We wanted to find the pressure at which the volume per atom of Ta3AlCo6Ir2 (Cm) came to 12.4 Å³, within 0.1 Å³, and answered this with PBEsol calculations in VASP. Only 0, 3, 6 and 12 GPa were open to calculation, so the answer had to be chosen from among these values.

The first run, at 0 GPa, gave 12.9 Å³. At this stage the value was too high. It is known that pressure lowers the volume per atom. The search therefore continued with 3 GPa, and the result was 12.8 Å³. From the last two runs, a linear estimate put the target at about 15.0 GPa. The nearest setting we could use was 12 GPa. It gave 12.4 Å³. The run at 12 GPa gave 12.4 Å³, which was within the tolerance, so the search ended there.

The table below lists every run described above, in the order in which it was carried out.

```json
[
  {"pressure (GPa)": 0, "volume per atom (Å³)": 12.9},
  {"pressure (GPa)": 3, "volume per atom (Å³)": 12.8},
  {"pressure (GPa)": 12, "volume per atom (Å³)": 12.4}
]
```